The aim is to find the biaxial strain in the (001) plane at which PbTe (rock salt) has an in-plane stress of -1.2 GPa to within 0.1 GPa. Each run is a PBE calculation in Quantum ESPRESSO. Runs are restricted to -1, -0.5, +0.5 and +1 %, with no intermediate settings possible.

At +0.5 %, the first calculation yields 0.5 GPa. The current value is too high. It is known that more stretching needs more tensile stress. Accordingly, -0.5 % comes next and yields -0.6 GPa. By a linear estimate, the target lies at about -1.05 %. The next run uses -1 %, the nearest available, and gives -1.2 GPa. This is within the tolerance, so the search ends after three runs.

The table gives every run in the order of execution.

```
strain (%)	in-plane stress (GPa)
0.5	0.5
-0.5	-0.6
-1	-1.2
```